Tuning the density of MoC (WC type) by varying the strain along [1-100] under uniaxial stress

Using LDA in CP2K, we searched for the strain along [1-100] under uniaxial stress at which MoC (WC type) has a density of 8.867 g/cm³, within 0.010 g/cm³. Only -2, -1, 0, +1 and +2 % are available as settings for the runs.

The run at -1 % gives 8.974 g/cm³. It is known that stretching a crystal usually lowers its density. The result so far was too high, so the next setting was +1 %. This gave 8.873 g/cm³. The search stops here, since the result matches 8.867 g/cm³ within the tolerance.